# Setting the lattice parameter c of Ga3AlAs4 (P3m1) by variation of pressure

For Ga3AlAs4 (P3m1), the pressure is varied until the lattice parameter c comes to 13.28 Å within 0.01 Å. Method: PBE, program: GPAW. Runs are possible only at the following settings: 0, 1, 2, 3 and 4 GPa.

Starting at 2 GPa, a value of 13.24 Å is found.

Because pressure usually shortens the lattice parameters, and the value obtained so far is too low, the search was moved to 1 GPa. This run gave 13.30 Å. The results for the neighbouring settings 1 GPa and 2 GPa enclose the target of 13.28 Å, but neither lies within the tolerance, so no suitable setting was found. The nearer of the two is 1 GPa, which gave 13.30 Å. Interpolating linearly, the target is reached at about 1.3 GPa.